**Crystals of space group P2/c with a chosen volume per atom**

Question: which of 10 crystals of space group P2/c has a volume per atom of 10.943 Å³, within 0.300 Å³? The volume per atom is calculated with PBEsol in CP2K, one candidate at a time.

Candidates and their known mean atomic mass:

```
candidate  mean atomic mass (u)
ZnMoO4                     37.6
NbInO4                     45.3
LuNbO4                     55.3
LaTaO4                     64.0
NbGaO4                     37.8
ScNbO4                     33.6
YTaO4                      55.6
SiGe                       50.4
GeSn                       95.7
TaAlO4                     45.3
```

Earlier results for crystals of space group P2/c show a trend. Those with a higher mean atomic mass mostly have a larger volume per atom. This guides the choice.

GeSn is calculated first. It gives 23.949 Å³.

The result is above the target. So the next pick is ZnMoO4, with a lower mean atomic mass of 37.6 u. It gives 10.937 Å³.

The result is within the tolerance. The search ends with this crystal.